Matching a wanted shortest interatomic distance across crystals with the zinc-blende structure

Which of 11 crystals with the zinc-blende structure has a shortest interatomic distance of 2.539 Å, within 0.020 Å? We calculate the shortest interatomic distance for one candidate at a time, with PBEsol in the unnamed plane-wave code. The table gives the known mean atomic mass of each candidate.

```
candidate,mean atomic mass (u)
BeSe,44
CsBr,106
CuI,95
BAs,43
AlP,29
CdSe,96
GaSb,96
BeS,21
SiC,20
BaO,77
AlAs,51
```

Earlier results for crystals with the zinc-blende structure show that those with a higher mean atomic mass mostly have a larger shortest interatomic distance. We use this to guide the choice.

The search begins with SiC, at a shortest interatomic distance of 1.887 Å. The result lies below the target. The next candidate needs a higher mean atomic mass. We take BaO (77 u) and get 2.538 Å. This is the crystal we are looking for, so the search ends.